Problem: determine the share of Zn replaced by Cd that gives ZnTe (wurtzite) a band gap of 0.85 eV ± 0.02 eV. Method: AM05, as run in SIESTA. Only the settings 0, 16.7, 66.7, 83.3 and 100 % can be computed.

The first run, at 0 %, gives 1.31 eV.
An extreme setting was used first, and the value it produced is above the target. Because no setting lies further out, the search proceeds inward to 66.7 %, which gives 0.95 eV.
From a linear estimate based on the last two runs, the target should be reached at roughly 85 %. The nearest available setting is 83.3 %, so the next run is made there. It gives 0.85 eV.
This agrees with the target of 0.85 eV to within the tolerance, which ends the search after three runs.